The question is which biaxial strain in the (001) plane brings the volume per atom of NbP (I4_1md) to 16.215 Å³ within 0.040 Å³. I calculate this with PBE in Quantum ESPRESSO. Only the settings 0, +1, +2 and +3 % can be calculated here.

My first run is at 0 % and yields 15.992 Å³. Because stretching a crystal usually gives it more volume and the current value is too low, the next setting to try is +1 %. It gives 16.135 Å³. From a straight line through the last two points, the target should lie at about +1.6 %. The closest setting I can use is +2 %, and it gives 16.320 Å³. Between +1 % and +2 % there is no further setting to try, and the target of 16.215 Å³ lies between their results. Neither result is within the tolerance, so I report the closer one, +1 %, with 16.135 Å³. Linear interpolation suggests the target would be reached at about +1.4 %.